Search over strain along [110] under uniaxial stress for a prescribed volume per atom of Fe2Co3Cu3 (P-4m2)

Calculations with PET-OMat-S in UPET are carried out at several settings of strain along [110] under uniaxial stress in order to determine where the volume per atom of Fe2Co3Cu3 (P-4m2) reaches 11.311 Å³, within 0.009 Å³. The set of admissible settings is restricted to -2, -1, 0, +1 and +2 %.

A first calculation is carried out at 0 %. It gives 11.409 Å³. With the value too high, the relation that stretching a crystal usually gives it more volume determines the side on which to continue. The run at -2 % returns 11.310 Å³. As this lies within the tolerance, the search terminates here.